The minimum direct gap of PbS (rock salt) and the shear strain between [110] and [001] needed to hit the target

I wanted to find the shear strain between [110] and [001] at which PbS (rock salt) has a minimum direct gap of 0.95 eV (tolerance 0.01 eV), so I ran GPAW with GLLB-SC at several settings. The structures themselves come from an earlier relaxation with r2SCAN+rVV10. Runs are possible only at 0, +1.5, +3 and +4.5 %.

I began with 0 %, which gave 1.06 eV. The value from my first run was too high, and that run had used the last setting available in that direction. That left one side only, so I tried +3 % and got 0.95 eV. This is close enough to 0.95 eV, and the search ended with that run.